# The band gap of SiC (zinc blende) as a function of thickness of a hydrogen-capped film with (110) faces

At what thickness of a hydrogen-capped film with (110) faces would the band gap of SiC (zinc blende) reach 1.92 eV, within 0.01 eV? Calculations with PBEsol+D3 in SIESTA were used to find out. The calculations started from structures that had already been relaxed with PBEsol. Only a fixed set of settings was available for the simulations: 4.6, 6.2, 7.7 and 9.3 Å.

The first run, at 6.2 Å, gave 2.38 eV. The value was above the target, but one run gave no direction, so the next was made at 7.7 Å, giving 1.94 eV. The change was in the right direction but too small, so 9.3 Å was tried next and gave 1.92 eV. The search stopped at 9.3 Å, where the value of 1.92 eV met the target. It had taken three runs.